Finding the share of Se replaced by S that gives As2Se3 (single layer) the wanted mean nearest-neighbour distance

To find the share of Se replaced by S that brings the mean nearest-neighbour distance of As2Se3 (single layer) to 2.3138 Å, within a tolerance of 0.0050 Å, a sequence of PBEsol calculations was run with VASP 6.6.1. It should be kept in mind that the available settings are limited to 0, 33.3, 50, 83.3 and 100 %.

The opening run is made at 33.3 % and returns 2.3301 Å. The result exceeds the target, but one run alone does not reveal which way to move, so a further calculation at 50 % follows and gives 2.3172 Å. This value is within the tolerance of the target, so no further runs were needed, and the search was complete after two runs.